# Which crystal fits? A target density among crystals that contain silicon

The task is to find a crystal among 14 crystals that contain silicon whose density is 3.84 g/cm³. A deviation of 0.20 g/cm³ is allowed. We calculate one candidate after another with rSCAN in GPAW 26.7.0. The mean atomic mass is already known for each candidate. The table lists it.

```
candidate      structure  mean atomic mass (u)
FeSi           CsCl type                 41.97
SiGe2               P3m1                 57.78
SiGe         zinc blende                 50.36
Ti5NiSi2B           Amm2                 40.56
ZnAl2SiAs4         I-42m                 55.89
SiGe               P-6m2                 50.36
Si7C               P-43m                 26.08
CoSi         zinc blende                 43.51
TiPtSi      half-Heusler                 90.34
Si5C                P3m1                 25.41
SiC7               P-43m                 14.02
Si5Ge               P3m1                 35.51
Mg4SiSnO8          F-43m                 26.57
SiSn               P-3m1                 73.40
```

Earlier results for crystals that contain silicon show a trend. Those with a higher mean atomic mass mostly have a higher density. We use this to choose the next candidate. SiSn is calculated first. Its density is 4.54 g/cm³. Too high. We move to a lower mean atomic mass and choose SiGe2 (57.78 u). The result is 4.39 g/cm³. The result is above the target. The next candidate should have a lower mean atomic mass. We take SiGe (P-6m2), whose mean atomic mass is 50.36 u. It gives 3.91 g/cm³. This crystal meets the tolerance. The search ends after three runs.